Which biaxial strain in its plane brings the mean nearest-neighbour distance of Sn4Se3S5 (single layer) to 2.65 Å, give or take 0.01 Å? The calculations below, done with PBEsol in VASP, settle it. Runs were only possible at 0, +1.2, +2.4 and +4.8 %, so the answer is limited to those points.

First try: +2.4 %, which gives 2.63 Å. So far the result is too low, and stretching a crystal usually moves its atoms apart. That points to +4.8 %, and running it gave 2.65 Å. With that, the target is met within tolerance and no further runs are needed.